Problem: at which biaxial strain in the (11-20) plane does the band gap of LuGaO3 (P6_3/mmc) reach 4.26 eV, within 0.01 eV? I answer this with HSE06@PBE calculations in GPAW 26.7.0. The geometries come from a prior relaxation with PBE. For the calculations, I am limited to -2.4, -1.6, -0.8 and 0 %.

Starting at 0 %, I get 4.12 eV. I began with the setting at the end of the range. The value there is too low, so the remaining candidates all lie on one side, and I continue with -0.8 %, which gives 4.20 eV. A straight line through the last two runs reaches the target at about -1.40 %. The nearest available setting is -1.6 %, which gives 4.26 eV. I am now within the tolerance of the target and stop after three runs.

The following table gathers the runs in sequence, from the first to the last.

| strain (%) | band gap (eV) |
|---|---|
| 0 | 4.12 |
| -0.8 | 4.20 |
| -1.6 | 4.26 |